Search over biaxial strain in the (100) plane for Ba2ZrTiO6 (P4/mmm), target mean nearest-neighbour distance 2.1575 Å within 0.0020 Å, using PBEsol in VASP 6.6.1. Settings other than -2.4, -1.6, -0.8 and 0 % cannot be run.

Run 1, at 0 %, gives 2.1798 Å.
The value is too high. Since stretching a crystal usually moves its atoms apart, the next setting is -0.8 %, which gives 2.1689 Å.
A straight line through the last two runs reaches the target near -1.64 %. The nearest available setting is -1.6 %, which gives 2.1581 Å.
This lies within tolerance. No further runs are needed.